The task is to find one of 8 crystals of space group P-3m1 whose density of states near the Fermi level is 1.535 states/eV per atom, within 0.050 states/eV per atom. The density of states near the Fermi level is obtained from calculations with vdW-DF-cx in SIESTA, made for a single candidate at a time. Before these calculations were made, the structures had been relaxed with a different method, PBEsol.

For guidance we have the mean atomic mass of each candidate, which is known in advance and given in the following table.

```
candidate,mean atomic mass (u)
RhIr,147.56
Al3Pt2,94.22
PdIr,149.32
NbPb2SbTe6,139.47
Hf2TiN3,74.48
HfTi2N3,52.71
Al3Pd2,58.76
Al3Ni2,39.67
```

Earlier results for crystals of space group P-3m1 show that those with a higher mean atomic mass mostly have a higher density of states near the Fermi level as well, and this guides the choice among the candidates.

A first calculation, for Al3Pt2, gives 0.172 states/eV per atom.

This is too low, so a crystal with a higher mean atomic mass comes next: PdIr, whose mean atomic mass is 149.32 u. It gives 1.547 states/eV per atom.

This meets the target 1.535 states/eV per atom within the tolerance, and the search among the crystals concludes after two runs.